We seek, among 13 crystals of space group Pm, a crystal whose Young's modulus is 141.47 GPa, to within 5.00 GPa. Candidates are calculated one after another with MACE-MPA-0 in MACE. The following table gives the volume per atom of the candidates. The values come from earlier calculations.

| candidate | volume per atom (Å³) |
|---|---|
| NiPt3Si4 | 14.49 |
| Ga3InSbAs2P | 25.99 |
| CoNi2PdGe4 | 14.26 |
| Zr3HfS8 | 20.81 |
| GaInTeS | 30.98 |
| ZrHfSiGe | 17.93 |
| Ti3IrSi4 | 14.28 |
| PdPt2IrSi4 | 14.93 |
| Ni4SiSn3 | 15.74 |
| Pd2PtIrSi4 | 14.87 |
| Al3GaInAs2P3 | 22.88 |
| ZrHf3Si2C2 | 14.33 |
| Pd4Si3Ge | 15.10 |

Among crystals of space group Pm, a larger volume per atom has in earlier results mostly gone together with a lower Young's modulus. The search draws on this tendency.

For Ti3IrSi4, the first candidate, the calculation yields 161.27 GPa. Since the value is too high, the next candidate should have a larger volume per atom. For Ni4SiSn3 (15.74 Å³), the result is 90.45 GPa. A linear estimate gives a volume per atom of about 14.69 Å³ for the target. Of the candidates left, Pd2PtIrSi4 lies closest, at 14.87 Å³. It gives 189.11 GPa. The result exceeds the target. We therefore turn to Pd4Si3Ge, whose volume per atom of 15.10 Å³ is larger. Its value is 145.42 GPa. This lies within the tolerance. This crystal is the one that was sought.